Finding a target transverse speed of sound among crystals of space group R-3m that contain tellurium

Which of these 15 crystals of space group R-3m that contain tellurium reaches a transverse speed of sound of 2.77 km/s within 0.05 km/s? Running them in turn with PBEsol in the unnamed code.

Each candidate already has a calculated volume per atom. The values are below.

```json
[
  {"candidate": "Mg8Te3Se4S", "volume per atom (Å³)": 22.0},
  {"candidate": "Sc2GeTe", "volume per atom (Å³)": 22.4},
  {"candidate": "SnPb6Te7", "volume per atom (Å³)": 33.1},
  {"candidate": "Ni3Sn2Te2", "volume per atom (Å³)": 18.6},
  {"candidate": "NaSbTe2", "volume per atom (Å³)": 30.9},
  {"candidate": "Sn8Te4SeS3", "volume per atom (Å³)": 27.4},
  {"candidate": "Cd2TeSe", "volume per atom (Å³)": 24.6},
  {"candidate": "LiInTe2", "volume per atom (Å³)": 26.3},
  {"candidate": "Mg8TeSe4S3", "volume per atom (Å³)": 19.9},
  {"candidate": "Pt4GeTe5", "volume per atom (Å³)": 21.5},
  {"candidate": "Pb2TeSe", "volume per atom (Å³)": 30.8},
  {"candidate": "Sc2TeSe", "volume per atom (Å³)": 22.0},
  {"candidate": "Pb8Te4SeS3", "volume per atom (Å³)": 29.7},
  {"candidate": "GePb4Te5", "volume per atom (Å³)": 31.8},
  {"candidate": "Cu4GeTe5", "volume per atom (Å³)": 20.6}
]
```

Among crystals of space group R-3m that contain tellurium, earlier results link a larger volume per atom to a lower transverse speed of sound in most cases. The choice follows this.

1. Began with Mg8Te3Se4S, which gives 2.99 km/s.
2. Over target, so larger volume per atom next. Candidate Cd2TeSe, volume per atom 24.6 Å³. Result: 1.86 km/s.
3. Linear estimate: volume per atom near 22.5 Å³. Nearest remaining candidate is Sc2GeTe, at 22.4 Å³. Got 2.79 km/s.

This is the one. We stop here.